To identify the pressure giving an effective hole mass of 0.527 mₑ (tolerance 0.005 mₑ) for Ag3SbS3 (R3c), we performed PW91 calculations in VASP 6.6.1 at several settings. All calculations used structures that had been relaxed beforehand with PBE. Runs are available at 0, 0.5, 1, 1.5 and 2 GPa and at no other settings.

The initial setting of 0 GPa results in 0.559 mₑ. Since the first run was made at an extreme setting and the value obtained was too high, the remaining settings all lie on one side. Of these, 1 GPa is the next, and it gives 0.499 mₑ.

A linear estimate based on the last two points places the target near 0.53 GPa. We therefore ran at 0.5 GPa, the closest setting available, and obtained 0.526 mₑ. This lies within the tolerance, and the search ends here.